**The density of SnPb3Te3S (P4/mmm) and the biaxial strain in the (001) plane that delivers it**

Our target is a density of 7.82 g/cm³ for SnPb3Te3S (P4/mmm), within 0.01 g/cm³, and the setting to vary is the biaxial strain in the (001) plane. Each run is a PBEsol calculation in VASP. Any answer has to come from a short list, since runs are available at -0.5, 0, +0.5 and +1 % and nowhere in between.

The first run, at 0 %, gives 7.74 g/cm³. So far the value is too low. Since stretching a crystal usually lowers its density, the next setting to try is -0.5 %, which gives 7.82 g/cm³. That is within the tolerance, so the search stops here.